Choosing the strain along [11-20] under uniaxial stress for a target uniaxial stress in In2SbN (R3m)

This section looks for the strain along [11-20] under uniaxial stress that brings the uniaxial stress of In2SbN (R3m) to -0.16 GPa within 0.02 GPa. Each run is a PET-OMat-S calculation in UPET. The available settings are -1.5, -0.75, +0.75 and +1.5 %. Nothing in between can be computed.

Our starting point is -0.75 %, with a result of -0.08 GPa.

We know that more stretching needs more tensile stress. With the current value too high, that points towards -1.5 %, and the run there gives -0.17 GPa.

With -0.17 GPa at -1.5 %, we are within tolerance, so the search ends here after two runs.

Between the runs, an interpolation puts exactly -0.16 GPa at roughly -1.417 %.